# Target density for Ga3In4Sb4As3 (Cm): scan of pressure

Sought: the pressure at which Ga3In4Sb4As3 (Cm) has a density of 5.79 g/cm³, within 0.03 g/cm³. Calculations with r2SCAN in VASP. Only the settings 0, 1.5, 3 and 4.5 GPa are available for runs.

Run 1 at 0 GPa: 5.55 g/cm³. The value so far is too low. Since pressure raises the density, the next setting is 3 GPa, which gives 5.84 g/cm³. Since the target falls between the runs at 0 GPa and 3 GPa, 1.5 GPa is next. It gives 5.70 g/cm³. No setting meets the target of 5.79 g/cm³. The neighbouring settings 1.5 GPa and 3 GPa bracket it, but neither is within tolerance. Closest is 3 GPa with 5.84 g/cm³. A linear interpolation reaches the target at about 2.5 GPa.